This workflow searches 8 crystals of the Cu3Au type for one whose maximum atomic spin moment equals 6.9 μB to within 0.1 μB, calculating candidates one after another with WC in FLEUR. Before these calculations, the crystal structures had been relaxed with a different method, PBEsol.

As a starting point, the workflow draws on earlier calculations of the density of states near the Fermi level, listed here for every candidate.

```
candidate  DOS within 0.2 eV of the Fermi level (states/eV per atom)
FePt3                                                          1.136
MnPd3                                                          0.980
GdPt3                                                          0.666
Fe3Si                                                          0.930
MnPt3                                                          0.809
Ni3Au                                                          1.659
Fe3Sn                                                          0.861
Co3Pd                                                          1.115
```

Earlier results for crystals of the Cu3Au type indicate that a higher density of states near the Fermi level mostly goes with a smaller maximum atomic spin moment, and the workflow uses this to choose among the candidates.

Beginning with Fe3Si, the workflow obtains a maximum atomic spin moment of 2.0 μB. With the last result too low, GdPt3 is chosen next for its lower density of states near the Fermi level of 0.666 states/eV per atom. Its calculation gives 6.9 μB. The target is met by GdPt3, with 6.9 μB, and the workflow finishes after two runs.